# Search among crystals that contain niobium for a target density of states near the Fermi level

The aim was to find, among 10 crystals that contain niobium, one whose density of states near the Fermi level is 0.143 states/eV per atom to within 0.010 states/eV per atom. I used HSE06 in the unnamed plane-wave code and calculated one candidate at a time. I start from the volumes per atom obtained in earlier calculations, which the table below gives for each candidate.

| candidate | volume per atom (Å³) |
|---|---|
| NbMo3 (Immm) | 15.9 |
| TaNbCN (R3m) | 10.9 |
| TiNbSi3Ge (C2) | 14.6 |
| TaNbSi (Fmmm) | 16.1 |
| TaNbN (P4/nmm) | 13.0 |
| TiNbSi4 (F222) | 14.2 |
| TiNb2WC4 (P3m1) | 12.5 |
| Nb8Cr (I4/mmm) | 17.1 |
| NbN (NiAs type) | 10.4 |
| BaNaNb2O6 (P4/mmm) | 12.9 |

I relied on a trend seen in earlier results for crystals that contain niobium: where the volume per atom is larger, the density of states near the Fermi level is mostly higher as well.

1. A first run for TiNbSi3Ge gives 0.189 states/eV per atom.
2. The result lies above the target, so the next candidate was TiNbSi4, with a smaller volume per atom of 14.2 Å³. Its result is 0.203 states/eV per atom.
3. The result for TiNbSi4 moved away from the target, against the rule of thumb, so the volume per atom is not all that counts. I continue the search. Since the result is too high, the next candidate has a smaller volume per atom. I chose TaNbN (13.0 Å³), which gives 0.453 states/eV per atom.
4. Against the rule of thumb, TaNbN took the result further from the target. The volume per atom alone does not decide the outcome, and the search goes on. Since the result is too high, the next candidate has a smaller volume per atom. I chose NbN (10.4 Å³), which gives 0.137 states/eV per atom.

This crystal meets the target of 0.143 states/eV per atom, and I ended the search here.